Screening crystals that contain silver for a given maximum zone-centre phonon frequency without LO shift

Among 13 crystals that contain silver, a crystal is sought whose maximum zone-centre phonon frequency without LO shift is 159 cm⁻¹ ± 6 cm⁻¹. Candidates are calculated one by one with rev-vdW-DF2 in CP2K 2026.2.

For every candidate the mean atomic mass is available in advance:

\begin{tabular}{lrr}
\hline
candidate & structure & mean atomic mass (u) \\
\hline
Ag2PbSbI & P3m1 & 134.32 \\
LuAgO2 & R-3m & 78.71 \\
ZnAg3 & Cu3Au type & 97.25 \\
TaCuAg2Te4 & P-42m & 121.33 \\
TaAg & P4/nmm & 144.41 \\
AgW & CsCl type & 145.86 \\
AgPt3 & Cu3Au type & 173.28 \\
Zn2AlAgTe4 & I-42m & 97.00 \\
AgInTe2 & P-4m2 & 119.47 \\
ZnIn2Ag & Heusler & 100.72 \\
Ag2PbPI & P3m1 & 116.16 \\
AlCoAg2 & P4/mmm & 75.41 \\
ZrAg & P4/nmm & 99.55 \\
\hline
\end{tabular}

Earlier results for crystals that contain silver show that those with a higher mean atomic mass mostly have a lower maximum zone-centre phonon frequency without LO shift. This guides the choice of the next candidate. TaCuAg2Te4 is calculated first. Its maximum zone-centre phonon frequency without LO shift is 214 cm⁻¹. Since the value lies above the target, TaAg is chosen for its higher mean atomic mass of 144.41 u. It yields 163 cm⁻¹. The tolerance is met, and this crystal is the one looked for. The search took two runs.